Finding the pressure at which ZnSbAsO (P4/nmm) reaches a target mean nearest-neighbour distance

At what pressure is the mean nearest-neighbour distance of ZnSbAsO (P4/nmm) 2.3831 Å, to within 0.0020 Å? We find out with LDA calculations in SIESTA. Runs are possible only at 0, 3, 6 and 12 GPa.

We start at 0 GPa and get 2.4044 Å.

The value so far is too high. Since pressure usually brings the atoms closer together, the next run uses 6 GPa. It gives 2.3781 Å.

Since the results at 0 GPa and 6 GPa bracket the target, we try 3 GPa in between and get 2.3903 Å.

3 GPa and 6 GPa sit next to each other in the list of settings. Their results enclose 2.3831 Å, but each misses it by more than the tolerance. The search stops here with 6 GPa as the closest, at 2.3781 Å. A straight line between the two points crosses the target near 4.8 GPa.